Which of the mercury-doped crystals has the wanted change in volume per atom

Which of 8 mercury-doped crystals has a change in volume per atom of 1.117 %, within 0.070 %? We answer this by calculating the change in volume per atom with SevenNet-0 in SevenNet 0.13.0, one candidate after the other.

Earlier calculations have already provided the distance to the site's neighbours of these candidates. They are listed here.

| candidate | crystal structure | defect | mean distance to neighbours (Å) |
|---|---|---|---|
| Sc3AlN4 | R-3m | Hg-doped, cell of 32 atoms | 2.326 |
| SrCdPI | Pmm2 | Hg-doped, cell of 32 atoms | 2.417 |
| BaCd11 | I4_1/amd | Hg-doped, cell of 24 atoms | 3.298 |
| ZnCdSi2P4 | I-4 | Hg-doped, cell of 40 atoms | 2.570 |
| Ti2AlGa | Pmmm | Hg-doped, cell of 32 atoms | 2.890 |
| InCuO2 | R-3m | Hg-doped, cell of 28 atoms | 2.408 |
| GaAlN2 | C222 | Hg-doped, −0.5% biaxial strain in the (110) plane, cell of 32 atoms | 2.198 |
| TiGaCu6 | P4/mmm | Hg-doped, cell of 32 atoms | 2.702 |

For mercury-doped crystals, earlier results suggest that the change in volume per atom is mostly smaller when the distance to the site's neighbours is larger. The choice of candidates follows this trend.

The search begins with Hg-doped InCuO2, whose change in volume per atom is 1.359 %.

The target lies below this result, so the search continues with Hg-doped SrCdPI, which has a larger distance to the site's neighbours of 2.417 Å. It yields 1.094 %.

This is the crystal the search was looking for.